Calculations with PBE in the unnamed code are used to find, among 10 films with (11-20) faces, one whose surface energy is 0.75 J/m² within 0.07 J/m². Candidates are taken one at a time.

Values of the mean nearest-neighbour distance for all candidates, obtained in earlier calculations, are collected in the table below.

| candidate | crystal structure | film | mean nearest-neighbour distance (Å) |
|---|---|---|---|
| Al5P3N2(11-20) | R3m | 3.6 Å | 2.07 |
| BeCdTeSe(11-20) | P3m1 | 6.2 Å | 2.35 |
| In2CS(11-20) | R3m | 11.5 Å | 2.27 |
| AlGa2AsP2(11-20) | P3m1 | 5.9 Å | 2.38 |
| HfVN2(11-20) | P-6m2 | 5.9 Å | 2.00 |
| Zn2Hg3Te3Se2(11-20) | R3m | 4.5 Å | 2.60 |
| BN(11-20) | wurtzite | 3.8 Å | 1.46 |
| Cu2TeSe(11-20) | P-6m2 | 8.1 Å | 2.50 |
| Si2GeSnC2(11-20) | P3m1 | 5.3 Å | 1.98 |
| K4ZnSeC(11-20) | R3m | 11.1 Å | 2.59 |

Earlier results for films with (11-20) faces show that those with a larger mean nearest-neighbour distance mostly have a lower surface energy. This trend, which holds for films with (11-20) faces, guides the choice of candidates.

First, BN(11-20) is calculated, giving a surface energy of 2.45 J/m².

The value is too high. A crystal with a larger mean nearest-neighbour distance is taken next, In2CS(11-20) (2.27 Å), and gives 0.72 J/m².

The crystal sought has therefore been found, after two runs.